For ZrHfO4 (P-4m2), we look for the biaxial strain in the (001) plane that brings the minimum direct gap to 3.55 eV, allowing a deviation of 0.03 eV, and we do so by running WC calculations in GPAW 26.7.0. All crystal structures had first been relaxed with PBE, and the calculations were then carried out on those structures. The calculations, however, can be carried out only at 0, +1.2, +2.4 and +3.6 %, so any answer has to come from among these settings.

The search opens with a run at 0 %, which gives 4.26 eV.

The first run was made at one end of the range of settings, and its value came out too high. Only settings on one side of it are left to try, so we turn next to +1.2 %, which gives 4.06 eV.

A straight line through the last two runs reaches the target at about +4.3 %. The nearest available setting is +3.6 %, which gives 3.57 eV.

This meets the target of 3.55 eV within the tolerance, which brings the search to an end.